Among crystals of space group C2/m, a crystal with the wanted minimum direct gap

The task is to find, among 14 crystals of space group C2/m, a crystal whose minimum direct gap lies within 0.20 eV of 5.27 eV. Candidates are calculated one after the other with HSE06 in VASP. Structural relaxation had been done earlier, with r2SCAN.

The following table lists the candidates and their mean atomic masses, which are already known.

| candidate | mean atomic mass (u) |
|---|---|
| Y2Si2Se7 | 71.5 |
| YGaN2 | 46.7 |
| YCu3Au2O6 | 64.1 |
| Sr2HfSnO6 | 56.8 |
| Ba2LaTaO6 | 69.1 |
| Sc2AlInN4 | 36.0 |
| Sc4GeO8 | 29.3 |
| Y2Si2S7 | 41.7 |
| Pb6Te2SeS3 | 139.5 |
| TiPt2SnS8 | 67.8 |
| Li2ScAsS4 | 32.7 |
| Si3GeO8 | 23.7 |
| NbCuSe3 | 78.7 |
| Y2Si2O7 | 31.5 |

Since earlier results for crystals of space group C2/m show that those with a higher mean atomic mass mostly have a smaller minimum direct gap, the mean atomic mass of each candidate offered a guide to where its minimum direct gap would lie. The search starts with Y2Si2Se7, which gives a minimum direct gap of 1.88 eV. With the value too low, a candidate with a lower mean atomic mass follows. Si3GeO8, whose mean atomic mass is 23.7 u, gives 6.10 eV. According to a straight line through the last two results, a mean atomic mass of about 33.1 u should meet the target. The closest of the remaining crystals is Li2ScAsS4, with 32.7 u, which gives 2.58 eV. The last two results, joined by a straight line, point to a mean atomic mass of about 25.8 u. Running Sc4GeO8 (29.3 u), the nearest remaining, gives 5.32 eV. The target is reached with Sc4GeO8, at 5.32 eV. In total, four runs were made.